The strain along [100] under uniaxial stress at which the mean nearest-neighbour distance of TaNb2N3 (Amm2) comes to 2.198 Å, within 0.001 Å, is sought. Calculations were performed with PBE in VASP. No settings other than -2, -1, 0, +1 and +2 % were considered in the calculations.

The first run, at 0 %, gives 2.209 Å. The next run used −1 %, which gave 2.203 Å. This setting was chosen on the side indicated by physics, since stretching a crystal usually moves its atoms apart and the preceding value was too high. The last two runs, joined by a straight line, place the target at about −1.8 %. At −2 %, the nearest setting available, 2.198 Å is obtained. This value lies within the tolerance, so the search was concluded after three runs.